This search asks at which share of Rh replaced by Cu Rh (fcc) reaches a density of 9.413 g/cm³, within 0.200 g/cm³. VASP with PBEsol supplies the values. Only the settings 0, 25, 50, 75 and 100 % are available for a run, and the search stays within them.

A first run at 50 % returns 10.960 g/cm³. The result lies above the target, and one run leaves the direction open. We therefore calculate at 75 % and find 10.155 g/cm³. A straight line through the last two runs reaches the target at about 98 %. The nearest available setting is 100 %, and it gives 9.290 g/cm³. This meets the target of 9.413 g/cm³ within the tolerance, after three runs in total.